# Selecting from crystals that contain zirconium by volume per atom

Using AM05 in Quantum ESPRESSO, we calculate the volume per atom of 11 crystals that contain zirconium one by one until a value of 23.389 Å³, within 0.400 Å³, is found.

The table below lists the known mean atomic mass of every candidate.

| candidate | mean atomic mass (u) |
|---|---|
| ZrSe2 (P4_2/nmc) | 83.06 |
| ZrS2 (P4_2/nmc) | 51.78 |
| Zr3HfO8 (P-42m) | 48.35 |
| ZrHfO4 (P-4m2) | 55.62 |
| ZrO2 (fluorite) | 41.07 |
| ZrCoAs (half-Heusler) | 75.03 |
| ZrN (rock salt) | 52.62 |
| ZrHfCN (P4/mmm) | 73.93 |
| PbZrO3 (P4mm) | 69.28 |
| ZrO2 (P4_2/nmc) | 41.07 |
| Zr2HfCN2 (P3m1) | 66.83 |

Among crystals that contain zirconium, a higher mean atomic mass has mostly gone together with a larger volume per atom in earlier results, and the choice of candidates is guided by this.

1. The first candidate is ZrS2, with a volume per atom of 20.058 Å³.
2. This is too low, so a crystal with a higher mean atomic mass comes next: Zr2HfCN2, whose mean atomic mass is 66.83 u. It gives 11.970 Å³.
3. Against the expected trend, Zr2HfCN2 moves the result away from the target, which shows that the mean atomic mass is not all that counts. We continue the search. Since the result is too low, the next candidate should have a higher mean atomic mass. We choose ZrSe2, with 83.06 u, and obtain 23.317 Å³.

No further crystals need to be examined, since this one meets the target within the tolerance.